# Finding the biaxial strain in the (100) plane at which Si3Ge9Sn4 (Cm) reached a chosen volume per atom

I wanted to know at which biaxial strain in the (100) plane the volume per atom of Si3Ge9Sn4 (Cm) would come to 25.29 Å³, within 0.06 Å³. This was worked out with TPSS calculations in VASP. For this question, the available settings were -3, -2, -1 and 0 %, and each run used one of these values.

A first run was made at 0 %. It gave 25.73 Å³.

At this point the value was too high. From physics, stretching a crystal usually gives it more volume. Following this, -1 % was run next and gave 25.32 Å³.

This was within the tolerance of the target, so the search ended.